Search over biaxial strain in the (0001) plane for a chosen density of SiO2 (P3_221)

The question was at which biaxial strain in the (0001) plane the density of SiO2 (P3_221) would be 2.66 g/cm³, with a tolerance of 0.01 g/cm³. It was answered by runs with rigid-ion Morse in LAMMPS 22 Jul 2025. The runs were restricted to the following settings: -0.8, 0, +0.8 and +1.6 %.

A first calculation at 0 % yielded 2.62 g/cm³. The value so far was too low. Since stretching a crystal usually lowers its density, the next run used −0.8 %, which gave 2.66 g/cm³. This lay within the tolerance, and no further settings were tried.